Among 14 crystals that contain sodium, we search for one with a mean nearest-neighbour distance of 1.3927 Å within 0.0500 Å. Candidates are computed one by one using r2SCAN in the unnamed plane-wave code.

Below, the candidates are listed with their known mean atomic mass.

```
candidate              mean atomic mass (u)
NaGdInHg (P4/nmm)                     123.9
NaH3SeO5 (Cc)                          18.5
K4Na4I3ClO2 (Amm2)                     49.8
Na2La2Zr3O10 (I4/mmm)                  44.6
NaMgAlS3 (C2/c)                        28.4
NaFeBr4 (P4/mmm)                       66.4
NaNbO3 (R3c)                           32.8
Na4HgAs2 (R-3m)                        63.2
Na4Mg4SbP3 (Cm)                        33.7
NaScBi2Sb2 (Pm)                       121.6
Na6MnCl8 (Fm-3m)                       31.8
NaLiBi2O6 (R32)                        54.4
NaInW2O8 (P2)                          52.8
NaLiGa2Se4 (C222_1)                    60.7
```

Within crystals that contain sodium, previous results link a higher mean atomic mass mostly to a larger mean nearest-neighbour distance. The next candidate is chosen with this in mind.

1. For NaNbO3, the first candidate, the calculated mean nearest-neighbour distance is 1.9870 Å.
2. A lower mean atomic mass is needed, and NaH3SeO5 (18.5 u) is calculated next, returning 1.3793 Å.

The result matches the target of 1.3927 Å, so this crystal is the one sought.